## Search over strain along [0001] under uniaxial stress for a target minimum optical phonon frequency in ScAl3C3 (P6_3/mmc)

For ScAl3C3 (P6_3/mmc), the strain along [0001] under uniaxial stress is adjusted until the minimum optical phonon frequency comes to 52 cm⁻¹, within 1 cm⁻¹. The minimum optical phonon frequency is calculated with r2SCAN in VASP. Runs are available only at -1, -0.5, 0, +0.5 and +1 %.

Run one is at +1 % and gives 65 cm⁻¹. The starting setting was the most extreme one available. Its value exceeded the target. Settings on the far side do not exist, so the search moved the other way. With +0.5 %, the value is 62 cm⁻¹.

A straight line through the last two results meets the target near -1.17 %. The run at -1 % gives 52 cm⁻¹. The target of 52 cm⁻¹ is reached within the tolerance. The search ends here after three runs.